Task: find the thickness of a film with (110) faces at which the mean nearest-neighbour distance of MoC (zinc blende) reaches 1.989 Å, within 0.001 Å. Each run calculates the mean nearest-neighbour distance with PET-OMat-S in UPET 0.3.1. The available settings are 6.6, 8.2, 9.9 and 11.5 Å. Runs at other settings are not possible.

At 6.6 Å, the first calculation gives 1.959 Å.

Result of the first run, at the edge of the range: too low. The search therefore moves to the only side left and runs 8.2 Å, obtaining 1.965 Å.

The last step went the right way but not far enough, so the next run is at 11.5 Å, further on. It gives 1.989 Å.

The result lies within the tolerance of the target, and the search stops after three runs.

Each run from this workflow appears below, in the sequence in which it was made.

| thickness (Å) | mean nearest-neighbour distance (Å) |
|---|---|
| 6.6 | 1.959 |
| 8.2 | 1.965 |
| 11.5 | 1.989 |